**Screening of crystals that contain boron by bulk modulus**

Target: bulk modulus of 26 GPa, within 6 GPa, among 12 crystals that contain boron. Method PET-OMAD-S, program UPET, one candidate per run. The volume per atom of each candidate, taken from earlier calculations, is listed below.

<table>
<tr><th>candidate</th><th>volume per atom (Å³)</th></tr>
<tr><td>SrB2C2 (I4/mcm)</td><td>11.6</td></tr>
<tr><td>Nb6B3C (Amm2)</td><td>12.2</td></tr>
<tr><td>B4AsP3 (Cm)</td><td>12.1</td></tr>
<tr><td>Al5BP6 (Cm)</td><td>18.8</td></tr>
<tr><td>BPSe4 (I-4)</td><td>22.2</td></tr>
<tr><td>Al2B4Sb2AsP3 (Cm)</td><td>16.9</td></tr>
<tr><td>HfTi2B6 (R-3m)</td><td>8.9</td></tr>
<tr><td>InBN2 (I-42d)</td><td>9.5</td></tr>
<tr><td>FeW2B2 (Immm)</td><td>10.1</td></tr>
<tr><td>AlB5As3N3 (Cm)</td><td>10.4</td></tr>
<tr><td>In2B3As5 (Imm2)</td><td>18.4</td></tr>
<tr><td>YVB4 (Pmmm)</td><td>9.7</td></tr>
</table>

Earlier results for crystals that contain boron show that those with a larger volume per atom mostly have a lower bulk modulus. This trend, which holds for crystals that contain boron, was used to guide the choice. First run, FeW2B2: bulk modulus 323 GPa. To bring the value down, BPSe4 is calculated (volume per atom 22.2 Å³, larger): 28 GPa. This crystal is the one sought, and the search ends here.